V2GaN (P6_3/mmc): adjusting strain along [0001] under uniaxial stress to reach a target transverse strain

This search concerns V2GaN (P6_3/mmc): which strain along [0001] under uniaxial stress gives a transverse strain of 0.825 %, within 0.080 %? Each run is a PBEsol calculation in SIESTA. We can only run the calculations at -2, -1, +1 and +2 %.

We start at +1 % and get -0.408 %. Because a crystal that is stretched in one direction usually shrinks across it and the current value is too low, the next setting to try is -2 %. This yields 0.801 %. The value lies within the tolerance of the target, so no further runs are needed.